Goal of this search: a mean nearest-neighbour distance of 2.6038 Å for TiCu (P4/nmm), with a tolerance of 0.0009 Å. The setting varied is strain along [110] under uniaxial stress. Calculations use EAM in LAMMPS 22 Jul 2025. We may pick from -1.5, -0.75, 0, +0.75 and +1.5 %. No other setting can be run.

The first run, at 0 %, gives 2.6124 Å. Here the result is too high. It is known that stretching a crystal usually moves its atoms apart. Following this, we try -0.75 %. It yields 2.6036 Å.

That is close enough to 2.6038 Å. The search stops after two runs. For exactly 2.6038 Å, interpolation between runs gives about -0.733 %.